The goal is a minimum direct gap of 0.49 eV, with a tolerance of 0.05 eV. We go through 11 crystals that contain zinc one at a time and calculate the minimum direct gap with PBEsol+D3(BJ)+SOC in GPAW. All calculations use structures relaxed beforehand with PBEsol.

The table below lists the known mean atomic mass for every candidate.

```
candidate          mean atomic mass (u)
Zn4SeS3 (P3m1)                     54.6
CdZnS2 (P-4m2)                     60.5
ZnTe (wurtzite)                    96.5
ZnIn2Se4 (I-4)                     87.3
ZnIn2Te4 (I-4)                    115.1
Zn2SeS (P3m1)                      60.4
ZnCdSe2 (P3m1)                     83.9
ZnIn2S4 (I-4)                      60.5
ZnSiN2 (P3m1)                      30.4
MgZnSeS (R3m)                      50.2
Mg2Zn2Se3S (P3m1)                  56.0
```

The choice follows a trend in earlier results for crystals that contain zinc: where the mean atomic mass is higher, the minimum direct gap is mostly smaller. The first candidate is MgZnSeS, with a minimum direct gap of 1.75 eV. The result lies above the target. We move to a higher mean atomic mass and take ZnIn2Te4 (115.1 u), which yields 0.53 eV. The search therefore ends with this crystal as the one sought.